Among 13 crystals of four elements, I'm looking for one whose effective hole mass comes to 1.2 mₑ, within 0.1 mₑ. Method: PBE in VASP, one candidate per run. The table lists the band gap of each candidate, known from previous calculations.

| candidate | structure | band gap (eV) |
|---|---|---|
| Li2GeTeO6 | R3 | 1.773 |
| AlGa5As3P3 | Pm | 0.954 |
| Cs2Sn2I3Br3 | Pmmm | 0.425 |
| SrCaTi2O6 | Cmmm | 1.842 |
| SrSiGe2S5 | Cm | 0.855 |
| Li3NbTe4O12 | P1 | 3.013 |
| La2InBiO6 | P-6m2 | 1.339 |
| Mg2Cd4SeS5 | P3m1 | 1.454 |
| SrCdTeO | Cmcm | 0.295 |
| ZrHf2SiO8 | Pmm2 | 1.651 |
| Cs2RbPb3I9 | P-3m1 | 1.479 |
| GaInTeS | C2 | 0.662 |
| Zr2HfSiO8 | I-4 | 4.087 |

Earlier results for crystals of four elements show that those with a larger band gap mostly have a larger effective hole mass as well. That guides which candidate to try.

First candidate: AlGa5As3P3. Its effective hole mass comes out at 0.2 mₑ. Too low. Going to a larger band gap, I picked Li2GeTeO6 (1.773 eV), which gives 2.1 mₑ. The last two results, joined by a straight line, point to a band gap of about 1.385 eV. Among the candidates left, La2InBiO6 is nearest, with 1.339 eV, and gives 1.2 mₑ. That is the one. Finished after three runs.